**Tuning the volume per atom of Si6SnC (R3m) by biaxial strain in the (0001) plane**

Si6SnC (R3m), volume per atom. Want 19.443 Å³, within 0.020 Å³. Will scan biaxial strain in the (0001) plane. PET-OMat-S calculations in UPET. We can compute at 0, +0.5, +1 and +1.5 % and at no other settings.

Run 1, at 0 %, gives 19.005 Å³. So far the value is too low. We know that stretching a crystal usually gives it more volume. That points to +0.5 %, which gives 19.152 Å³.

From a straight line through the last two results: about +1.49 %. Nearest setting, +1.5 %, gives 19.456 Å³. This is within the tolerance of the target. The search ends.